We want the pressure at which ScInO3 (R32) has a change in volume per atom of −3.13 %. A tolerance of 0.10 % is allowed. The runs use PBEsol in GPAW 26.7.0. Runs are possible only at 2, 4, 6 and 8 GPa.

The search begins at 2 GPa, where the value is −1.10 %. The first run used the setting at one end of the range, and its value came out too high. Only settings on one side remain, so 6 GPa is next. It gives −3.14 %. This meets the target of −3.13 %. The search took two runs.